Finding the biaxial strain in the (0001) plane that gives WMoN2 (P-3m1) the mean nearest-neighbour distance we want

You wanted to know at which biaxial strain in the (0001) plane WMoN2 (P-3m1) has a mean nearest-neighbour distance of 2.160 Å, to within 0.001 Å. I ran PBEsol in VASP at several settings to find out. Only -2, -1, 0, +1 and +2 % are available as settings for these runs.

At 0 %, the first result was 2.166 Å. With the current value too high, and given that stretching a crystal usually moves its atoms apart, the sensible next step was −1 %. It produced 2.160 Å. This lands close enough to the target of 2.160 Å, and the search ended after two runs.